Calculations with PET-OMat-S, performed in UPET, are used to find the biaxial strain in the (100) plane that brings the volume per atom of SiGe (C2/m) to 22.486 Å³ within 0.050 Å³. Runs can be carried out at -1.5, -0.75, 0, +0.75 and +1.5 % and at no other settings.

At -1.5 %, a value of 21.461 Å³ is obtained. It is known that stretching a crystal usually gives it more volume. With the value so far too low, 0 % was therefore calculated next, giving 21.956 Å³. The last two runs define a straight line that meets the target near +1.61 %. The closest setting that can be used is +1.5 %, which gives 22.485 Å³. Since the deviation from 22.486 Å³ is within the tolerance, this setting was accepted and the search was terminated after three runs.